Calculations with r2SCAN in VASP 6.6.1 were made, one candidate at a time, to find which of 10 films with (110) faces that contain oxygen reached an electron affinity of 2.444 eV, within 0.100 eV.

For each candidate, the band gap from earlier calculations is collected in the table below.

<table>
<tr><th>candidate</th><th>crystal structure</th><th>film</th><th>band gap (eV)</th></tr>
<tr><td>YAsO4(110)</td><td>I4_1/amd</td><td>7.5 Å</td><td>4.232</td></tr>
<tr><td>Zn2CdO3(110)</td><td>I4/mmm</td><td>6.7 Å</td><td>0.845</td></tr>
<tr><td>Zn3SO2(110)</td><td>Cmc2_1</td><td>5.1 Å</td><td>2.460</td></tr>
<tr><td>IrO2(110)</td><td>I4_1/amd</td><td>5.5 Å</td><td>0.317</td></tr>
<tr><td>BaWO4(110)</td><td>I4_1/amd</td><td>8.5 Å</td><td>4.745</td></tr>
<tr><td>Ge2N2O(110)</td><td>Cmc2_1</td><td>14.8 Å</td><td>2.592</td></tr>
<tr><td>AlPO4(110)</td><td>C222_1</td><td>10.2 Å</td><td>5.982</td></tr>
<tr><td>LaVO4(110)</td><td>I4_1/amd</td><td>7.9 Å</td><td>3.265</td></tr>
<tr><td>SnPbO3(110)</td><td>Cmcm</td><td>6.2 Å</td><td>2.146</td></tr>
<tr><td>GeO2(110)</td><td>rutile</td><td>9.4 Å</td><td>2.026</td></tr>
</table>

For films with (110) faces that contain oxygen, a larger band gap had mostly coincided with a smaller electron affinity in earlier results, so candidates were selected with this in mind. Starting with SnPbO3(110), the electron affinity was found to be 3.426 eV. The result was too high. A candidate with a larger band gap was therefore chosen, LaVO4(110) at 3.265 eV, and it gave 4.122 eV. The calculation for LaVO4(110) did not follow the rule of thumb and led away from the target, so the band gap was not the only factor. Further candidates were then tried. As the result lay above the target, AlPO4(110) was taken next for its larger band gap of 5.982 eV, and it gave 2.477 eV. This was the crystal that had been sought, and the search ended there.